The question for MgZnCd2S4 (Pm) is at which biaxial strain in the (001) plane its volume per atom reaches 21.78 Å³, within 0.03 Å³. We are answering it with LDA calculations in SIESTA. Only -1.2, 0, +1.2 and +2.4 % are open to us as settings for the runs.

Starting from +1.2 %, we get 22.24 Å³. Our current value is too high, and stretching a crystal usually gives it more volume. That tells us which side to search, so the next setting was 0 %, giving 22.02 Å³. Drawing a straight line through the last two results puts the target near -1.3 %. We ran the closest available setting, -1.2 %, and got 21.79 Å³. This is close enough to the target of 21.78 Å³, and we stop after three runs.